For CsF (rock salt), which biaxial strain in the (001) plane brings the minimum direct gap to 7.615 eV, within 0.010 eV? Each trial is an HSE06@PBE calculation in GPAW. All structures were first relaxed with PBEsol. The calculations here then started from them. The available settings are 0, +1.5, +3 and +4.5 %. There are no runs at any other setting.

At +4.5 %, the result is 7.438 eV. Too low at an extreme setting means the search can only move one way. The next run uses +1.5 % and returns 7.618 eV. That is close enough to 7.615 eV, within the tolerance, so the search ends after two runs. Between the runs, interpolation puts exactly 7.615 eV at roughly +1.55 %.